This section searches 13 crystals of space group P3m1 that contain arsenic for one whose density is 4.22 g/cm³, within 0.20 g/cm³. Each candidate is calculated in turn with PBEsol in GPAW 26.7.0. The mean atomic mass of each candidate is already known and is listed below.

```
candidate   mean atomic mass (u)
BaInAuAs2                 119.79
Al6AsN5                    25.57
Ga2SbAs                    84.03
Hg2AsF                    123.78
Al2SbAs                    62.66
B2SbAs                     54.58
In2SbAs                   106.58
AlIn2Sb2As                 95.84
Mg4As2S                    39.87
InB5Sb4As2                 67.15
AlGaIn4As6                 83.79
CaLiGaAs2                  53.32
AlBBiAs                    80.42
```

Since earlier results for crystals of space group P3m1 that contain arsenic show a higher mean atomic mass mostly going with a higher density, the mean atomic mass is used to guide the choice.

AlIn2Sb2As is calculated first. Its density is 5.24 g/cm³.

This is above the target, and AlBBiAs is chosen next for its lower mean atomic mass of 80.42 u. It yields 6.63 g/cm³.

With AlBBiAs, the result moved in the wrong direction, so the mean atomic mass does not fully determine the outcome. The search continues from here. With the value too high, a candidate with a lower mean atomic mass follows. Mg4As2S, whose mean atomic mass is 39.87 u, gives 2.47 g/cm³.

According to a straight line through the last two results, a mean atomic mass of about 56.93 u should meet the target. The closest of the remaining crystals is B2SbAs, with 54.58 u, which gives 5.80 g/cm³.

The last two results, joined by a straight line, point to a mean atomic mass of about 47.60 u. Running CaLiGaAs2 (53.32 u), the nearest remaining, gives 4.21 g/cm³.

This is the crystal sought, since its result meets the target of 4.22 g/cm³.